Selecting a crystal by minimum direct gap among crystals of four elements

Which of 9 crystals of four elements has a minimum direct gap of 1.62 eV, within 0.07 eV? The minimum direct gap is calculated with LDA in Quantum ESPRESSO, one candidate at a time. Relaxation of the structures had been done with PBE in advance.

The mean atomic mass of each candidate is already known and is listed below.

| candidate | structure | mean atomic mass (u) |
|---|---|---|
| LiAgCO3 | Pm | 29 |
| TaAg2SbO6 | R-3 | 61 |
| AlIn2AsP2 | P3m1 | 66 |
| MgCdSn2O6 | R3 | 47 |
| Rb6AlTlO6 | Cm | 60 |
| LaYSc2O6 | P4/mmm | 41 |
| YScGaN3 | C2/c | 41 |
| ZrHf2GeO8 | P-4m2 | 54 |
| NaLiLa2Se4 | P4/mmm | 78 |

Earlier results for crystals of four elements show that those with a higher mean atomic mass mostly have a smaller minimum direct gap, and this guides the choice. The first candidate is LiAgCO3, with a minimum direct gap of 2.37 eV. Since the result is too high, MgCdSn2O6 is chosen for its higher mean atomic mass (47 u). It gives 1.65 eV. This matches the target of 1.62 eV within the tolerance, and after two runs the crystal sought has been found.